Using r2SCAN in GPAW, we looked for the biaxial strain in the (001) plane at which the volume per atom of GaInTeSe (Fmmm) equals 28.83 Å³ to within 0.04 Å³. Only the settings 0, +0.75, +1.5 and +2.25 % are available for runs, so the search is limited to these.

At 0 %, the first calculation yields 28.58 Å³. Our current value is too low. Physics points the way here: stretching a crystal usually gives it more volume. Following that, we moved to +1.5 % and obtained 29.13 Å³. Fitting a straight line through the two most recent results gives about +0.68 %, and the nearest setting, +0.75 %, yields 28.86 Å³. This lies within the tolerance of the target, so the search ends here, after three runs.